Here I looked for the biaxial strain in the (11-20) plane that gives LiF (wurtzite) a band gap of 10.674 eV, allowing a deviation of 0.002 eV. All runs used PBE0@PBE in GPAW. Before these calculations, the structures were relaxed with PBEsol, which is a different method from the one used for the values here. Since the calculations can only be done at -2, -1, 0, +1 and +2 %, the question really comes down to which of these settings gets closest.

At 0 %, the starting point, the result is 10.642 eV. The value is too low, but a single run cannot show which way the setting should change. A second run at −2 % gives 10.679 eV. The target lies between the results at −2 % and 0 %, so the next run is at −1 %, between the two. It gives 10.674 eV. That is within the tolerance, so the search stops here.